Here the search runs over 9 crystals of space group R-3m: the aim is a mean nearest-neighbour distance of 2.561 Å, within 0.050 Å, and each candidate is calculated on its own with PET-OMAD-S in UPET.

What we do know beforehand is the mean atomic mass of every candidate, as follows.

```
candidate,mean atomic mass (u)
K4PBr,44.5
KTlO2,68.9
TiB12C2,13.4
NaCd4As3,87.2
TlPF6,43.7
Y6ScAlN8,44.8
GaSb,95.7
Ca2TeSe,71.7
YZrN2,52.0
```

Previous results for crystals of space group R-3m suggest a useful rule: where the mean atomic mass is higher, the mean nearest-neighbour distance is mostly larger too. The search makes use of this.

First up is Y6ScAlN8: its mean nearest-neighbour distance comes out at 2.343 Å. The last result is too low. Going to a higher mean atomic mass means YZrN2, with 52.0 u, and its result is 2.314 Å. The result for YZrN2 moved away from the target, against the rule of thumb, so the mean atomic mass is not all that counts. The search goes on. Since the value is below the target, a crystal with a higher mean atomic mass comes next. KTlO2, whose mean atomic mass is 68.9 u, yields 2.418 Å. A linear estimate from the two latest results places the target at about 92.1 u in mean atomic mass. GaSb, at 95.7 u, is the closest remaining candidate, giving 2.558 Å. This crystal is the one the search set out to find.